# Screening films that contain arsenic for a target ionisation energy

We look among 12 films that contain arsenic for one with an ionisation energy of 5.596 eV, within 0.040 eV. The candidates are calculated one after the other with HSEsol, using VASP. The geometries were not relaxed with the method used here but beforehand with PBEsol. Each candidate's band gap, known from earlier work of this kind, is given in the table that follows.

```
candidate             crystal structure                     film  band gap (eV)
In20Sb2As3P15(11-20)                  –  10 Å, Sb at the surface            1.4
AlInSbAs(11-20)                     R3m                    8.7 Å            1.5
AlGaInAs3(11-20)                   P3m1                   10.3 Å            1.4
Ga2BiAs(110)                          –   9 Å, As at the surface            0.4
GaAlAs2(11-20)                     P3m1                   10.0 Å            1.9
Ga2AsP(11-20)                       R3m                    7.8 Å            1.7
Cd2Ge2BiAs3(110)                      –   8 Å, Bi at the surface            0.8
Al3SbAs2(010)                      Imm2                   18.6 Å            1.1
GaInAs2(11-20)                      R3m                    8.3 Å            1.7
Al3In2As2P3(11-20)                  R3m                    8.1 Å            1.9
Sr2Zn2SbAsF2(100)                     –   8 Å, Sb at the surface            1.1
AlIn2Sb2As(11-20)                  P3m1                    6.6 Å            0.7
```

For films that contain arsenic, previous results indicate that the ionisation energy is mostly higher where the band gap is larger. The search makes use of this when choosing the next crystal. Starting with AlGaInAs3(11-20), we obtain an ionisation energy of 5.526 eV. Since the value falls short of the target, the next candidate should have a larger band gap. This is AlInSbAs(11-20), at 1.5 eV, which yields 5.373 eV. The result for AlInSbAs(11-20) runs against the expected tendency and moves away from the target. Other things besides band gap must play a part, so the search continues. As the result lies below the target, the next choice is Ga2AsP(11-20), with a larger band gap of 1.7 eV. It gives 5.591 eV. The result fits the target, so this is the crystal in question. In all, three runs were made.